## Finding the biaxial strain in the (010) plane that gives SnSiO4 (Cmmm) a chosen volume per atom

At which biaxial strain in the (010) plane does the volume per atom of SnSiO4 (Cmmm) reach 10.398 Å³, within 0.030 Å³? Calculations with PBEsol in GPAW 26.7.0 answer this. Calculations are available only at -1.2, 0, +1.2 and +2.4 %.

The first run, at 0 %, gives 9.954 Å³. So far the result is too low, and stretching a crystal usually gives it more volume. The search therefore continues with +1.2 %, giving 10.168 Å³. Through the last two results, a straight line meets the target at about +2.5 %, so the next run is at +2.4 %. It gives 10.383 Å³. This is within the tolerance, so the search ends after three runs.